Using LDA in SIESTA 5.4.2, we search for the strain along [0001] under uniaxial stress at which the transverse strain of Ti3Al2W3C4 (P3m1) equals 0.23 % within 0.04 %. You can only run the calculation at the following settings: -1.6, -0.8, +0.8 and +1.6 %.

The first run, at +1.6 %, gives -0.38 %. At this point the result is too low, and a crystal that is stretched in one direction usually shrinks across it. The search therefore continues with +0.8 %, which yields -0.19 %. A straight line through the last two runs reaches the target at about -0.97 %. The nearest available setting is -0.8 %, which gives 0.21 %. This is within the tolerance, so the search ends here.